We calculate the strain normal to the plane of MgCo3Ni3Sn6 (Cmm2) with PET-OMat-S in UPET at several values of the biaxial strain in the (001) plane, and stop when it reaches -0.9 % within 0.1 %. At present the workflow accepts just the settings -1.6, -0.8, +0.8 and +1.6 %.

The first run, at -1.6 %, gives 0.9 %. The last run leaves the value too high. It is known that a crystal that is stretched in a plane usually gets thinner across it. Accordingly, the next run takes -0.8 %, giving 0.5 %.

A linear estimate from the last two runs puts the target near +2.00 %. We run the nearest available setting, +1.6 %, and get -0.9 %. This falls within the tolerance, which completes the search in three runs.